Among 12 crystals of space group I-4 that contain arsenic, we look for a band gap of 0.25 eV. Anything within 0.05 eV will do. The band gap comes from PBEsol calculations in VASP, done for one candidate after another.

Each candidate's formation energy is known from earlier calculations. The table lists them.

```
candidate   formation energy (eV/atom)
Al4GaAs4P                      -0.4349
Al4Sb2AsP                      -0.2843
MgHgSn2As4                     -0.1323
MgHgGe2As4                     -0.0980
MgHgPb2As4                      0.0290
Al4AsP3O16                     -2.5502
Al4GaAs5                       -0.4091
Ga4InAs4P                      -0.2972
MgCdGe2As4                     -0.1415
AlIn4SbAs4                     -0.2045
AlIn2AsN4                      -0.0771
Zn2SiGeAs4                     -0.1469
```

Among crystals of space group I-4 that contain arsenic, a higher formation energy mostly goes with a smaller band gap. This guides our choice. Candidate one is Zn2SiGeAs4, with a result of 0.61 eV. Since the value exceeds the target, the next candidate should have a higher formation energy. This is MgHgPb2As4, at 0.0290 eV/atom, which yields 0.00 eV. Draw a straight line through the last two results. It puts the target at a formation energy of about -0.0431 eV/atom. Of the candidates left, AlIn2AsN4 comes nearest, at -0.0771 eV/atom. It gives 0.26 eV. This crystal is the one we were looking for.